### Picking a crystal from crystals that contain sodium by its minimum direct gap

Which of 8 crystals that contain sodium had a minimum direct gap of 5.1 eV, within 0.1 eV? To find out, we calculated the minimum direct gap of one candidate at a time, using r2SCAN+D3(BJ) in VASP. Before these calculations, the crystal structures had been relaxed with PBE+D3(BJ).

To guide the search, we used the mean atomic mass, which was already known for all candidates. The table below gives it.

| candidate | structure | mean atomic mass (u) |
|---|---|---|
| Na4SrS2F2 | P4/mmm | 31.3 |
| Na5PH2 | P4/mmm | 18.5 |
| Na4SrSe2F2 | P4/mmm | 41.7 |
| NaH4C3N3O4 | P-1 | 11.3 |
| NaBH8O7 | P-1 | 9.1 |
| Na2CuBr2Cl | P3m1 | 50.8 |
| Na2SnH6O6 | R-3 | 17.8 |
| Na4SrTe2F2 | P4/mmm | 52.5 |

Among crystals that contain sodium, a higher mean atomic mass had mostly gone together with a smaller minimum direct gap in earlier results. This pattern helped us decide which candidate to try. As the first candidate we took Na5PH2. The result was 0.7 eV. Since the value was too low, the next candidate needed a lower mean atomic mass. We took NaH4C3N3O4 (11.3 u), which gave 5.1 eV. This was the crystal we had been looking for, so the search stopped here.